### The effective electron mass as a criterion for choosing among crystals that contain tellurium

This section searches 10 crystals that contain tellurium for an effective electron mass of 0.938 mₑ, with a tolerance of 0.030 mₑ. The calculations use rVV10 in VASP 6.6.1 and proceed candidate by candidate. Previous calculations supply the band gap for all candidates. They are listed below.

| candidate | band gap (eV) |
|---|---|
| Al4TeSeS2 (P3m1) | 0.6 |
| MoTe2 (P6_3/mmc) | 0.7 |
| Ge4PbTe4S (R3m) | 0.7 |
| As2TeH4C (P2_1/c) | 1.1 |
| Sc4GeTe7 (P-3m1) | 0.5 |
| SiBiTe3 (R-3) | 0.4 |
| Sc2TeSe2 (R-3m) | 1.0 |
| TeH4CN2 (Pnma) | 2.3 |
| ZnPbTe2 (P6_3mc) | 0.4 |
| WMo3Te6Se2 (Imm2) | 0.7 |

Earlier results for crystals that contain tellurium show that those with a larger band gap mostly have a larger effective electron mass. This trend guides the choice of the next candidate.

A first calculation for Sc4GeTe7 gives an effective electron mass of 0.681 mₑ. Since the value is too low, the next candidate should have a larger band gap. For Sc2TeSe2 (1.0 eV), the result is 0.771 mₑ. The value lies below the target. A larger band gap is called for, and As2TeH4C, at 1.1 eV, gives 0.946 mₑ. With this result the target is met within the tolerance. This crystal is the answer, and the search took three runs.